The task is to find a crystal among 10 crystals of space group Imm2 that contain sulfur whose formation energy is -0.472 eV/atom. A deviation of 0.030 eV/atom is allowed. We calculate one candidate after another with PBE in VASP. The following table gives the known mean atomic mass of every candidate.

```
candidate,mean atomic mass (u)
NbPtSe2S2,85.01
GeBi2Te3S,129.35
Zn2CdHg2S5,80.47
SnPb4Te2SeS2,134.58
Na2Bi2S3O,72.01
Ni4S5F3,37.67
GeSb2Te2S2,90.78
PtWSe2S2,100.16
TiTaS2,73.23
Sn5Se2S3,84.77
```

Earlier results for crystals of space group Imm2 that contain sulfur show a trend. Those with a higher mean atomic mass mostly have a higher formation energy. We use this to choose the next candidate. First comes Sn5Se2S3. The calculated formation energy is -0.412 eV/atom. This is too high. So we pick a crystal with a lower mean atomic mass: Zn2CdHg2S5, with 80.47 u. It gives -0.479 eV/atom. The result is close enough to the target. This crystal is the answer.